# A screen of crystals of three elements for a given minimum direct gap

The question here is which of the 9 crystals of three elements comes to a minimum direct gap of 1.381 eV, to within 0.090 eV. Calculations are done one candidate at a time, with HSE03 in VASP. Structures were taken as relaxed with PBEsol prior to the calculations reported here.

The mean atomic mass of each candidate is already known and is listed below.

| candidate | mean atomic mass (u) |
|---|---|
| KAgTe (P4/nmm) | 91.5 |
| Cd8Se3S5 (P3m1) | 81.0 |
| MgZn3O4 (P3m1) | 35.6 |
| Ge3Sn3N8 (Pm) | 49.0 |
| Si3C3N8 (P-6) | 16.6 |
| GaAlSb2 (P-4m2) | 85.1 |
| VPO5 (C2/c) | 23.1 |
| SiGeO4 (I-4) | 27.5 |
| TiSiC2 (P3m1) | 25.0 |

The choice was guided by earlier results for crystals of three elements: where the mean atomic mass is higher, the minimum direct gap is mostly smaller.

TiSiC2 is calculated first and gives 1.535 eV.

Too high. Moving to a higher mean atomic mass, the search takes SiGeO4, at 27.5 u, which returns 6.478 eV.

Contrary to the rule of thumb, SiGeO4 ended up further from the target. Evidently mean atomic mass is not all that counts. The search goes on. To bring the value down, a candidate with a higher mean atomic mass is needed. GaAlSb2, whose mean atomic mass is 85.1 u, gives 1.131 eV.

Taking the last two results as points on a straight line places the target at a mean atomic mass near 82.4 u. With 81.0 u, Cd8Se3S5 is the nearest remaining candidate. It gives 1.471 eV.

The result lies within the tolerance, which makes this the crystal being looked for.